Screening films that contain bismuth by ionisation energy

This search covers 11 films that contain bismuth. The goal is an ionisation energy of 4.503 eV, within 0.200 eV. Each candidate is calculated in turn with PBEsol in GPAW.

The following values of the mean nearest-neighbour distance were calculated earlier. There is one per candidate.

```
candidate        crystal structure                    film  mean nearest-neighbour distance (Å)
BiAsTeO2(101)                    –  8 Å, As at the surface                                2.191
AgBiSCl2(100)                 Cmcm                   6.0 Å                                2.484
KBiS2(11-20)                  R-3m                  12.3 Å                                2.742
Li2LuBiS4(010)                C2/m                   5.8 Å                                2.551
BiF3(010)                     Pnma                   3.6 Å                                2.179
CsBiF6(11-20)                  R-3                   8.0 Å                                2.140
AlGaBi2(11-20)                P3m1                   8.9 Å                                2.721
BiS2(001)                     C2/m                  22.0 Å                                2.439
NbVBi2O8(100)                I-4m2                   7.4 Å                                1.849
CsBiClF5(11-20)                  –  8 Å, Cl at the surface                                2.198
NaBiTe2(11-20)                 R3m                  10.5 Å                                2.918
```

Among films that contain bismuth, a larger mean nearest-neighbour distance usually goes with a lower ionisation energy. The search uses this to pick the next candidate.

For NbVBi2O8(100), the first candidate, the ionisation energy is 7.223 eV. This is too high. So a crystal with a larger mean nearest-neighbour distance is next: BiS2(001), with 2.439 Å. It gives 4.896 eV. A linear estimate from the last two results points to a mean nearest-neighbour distance near 2.539 Å. The closest remaining candidate is Li2LuBiS4(010) (2.551 Å). Its result is 4.782 eV. A straight line through the last two results puts the target at a mean nearest-neighbour distance of about 2.825 Å. Of the crystals left, KBiS2(11-20) comes nearest, with 2.742 Å. It gives 4.464 eV. This matches the target of 4.503 eV within the tolerance. The search ends with this crystal.